### Which pressure gives GaAlAs2 (P-4m2) the density we want

The question here is at which pressure the density of GaAlAs2 (P-4m2) reaches 4.508 g/cm³, within 0.009 g/cm³. We answer it with PBEsol calculations in GPAW. Runs can only be done at the following settings: 0, 1, 2 and 3 GPa.

We start at 0 GPa and get 4.450 g/cm³.

Given that pressure raises the density, and with the last value too low, the search moves on to 1 GPa. That run gives 4.511 g/cm³. This is close enough to the target of 4.508 g/cm³, which ends the search after two runs.